The question is at what biaxial strain in the (10-10) plane the density of TaCo6W (P-6m2) equals 12.50 g/cm³, give or take 0.03 g/cm³. Each run is a PBE calculation in VASP. The available settings are -2, -1, 0, +1 and +2 %, and no others.

We start at -2 % and get 13.00 g/cm³. We are too high at the moment. Since stretching a crystal usually lowers its density, -1 % is the sensible next step. It comes out at 12.83 g/cm³. A linear estimate from the last two points puts the target near +0.9 %. We run the closest available setting, +1 %, and get 12.51 g/cm³. Close enough to the target of 12.50 g/cm³. The search ends after three runs.